Matching the band gap of TaNbO5 (P2/m) to a target value through the biaxial strain in the (001) plane

The biaxial strain in the (001) plane at which the band gap of TaNbO5 (P2/m) reaches 2.52 eV, within 0.01 eV, is sought by calculations with PBE in GPAW. Calculations are available for 0, +0.75, +1.5 and +2.25 % only.

Starting at 0 %, a value of 2.58 eV is obtained. A value that is too high was obtained in the first run, which used the extreme setting. Only one side is therefore left, and +1.5 % is run next, giving 2.46 eV. The target is estimated at about +0.75 % by a straight line through the last two points. A run at +0.75 %, the nearest available setting, gives 2.52 eV. With this, the tolerance is satisfied. In total, three runs were made.